The question here is which of 12 crystals of four elements has a band gap of 4.469 eV, within 0.060 eV. We calculate the band gap one candidate at a time, with revPBE+D3(BJ) in CP2K. From earlier calculations, the formation energy of every candidate is already known:

| candidate | structure | formation energy (eV/atom) |
|---|---|---|
| Ba2Ag2TeC | P-6m2 | 0.07 |
| GaIn2Sb2As | Cm | -0.08 |
| In3SbPN | P3m1 | 0.18 |
| AlGaIn2Se6 | P-6m2 | -0.47 |
| Al3Ga2As3P2 | Imm2 | -0.40 |
| Zn2Cd3SeS4 | R3m | -0.72 |
| Cs2Li2Br3Cl | P4mm | -1.97 |
| Zn4CdSe4S | Imm2 | -0.66 |
| Cd3Hg2SeS4 | R3m | -0.50 |
| Rb4ZnAsP | R3m | -0.34 |
| GeSnAsP | Cm | -0.02 |
| MgZnCd2Te4 | I-4 | -0.41 |

Earlier results for crystals of four elements show that those with a higher formation energy mostly have a smaller band gap. This guides which candidate to try next.

The first candidate is GaIn2Sb2As, and its band gap comes out at 0.000 eV.

Too low, so we pick a candidate with a lower formation energy. Cs2Li2Br3Cl has -1.97 eV/atom and gives 4.485 eV.

The result lies within the tolerance, which makes this crystal the answer.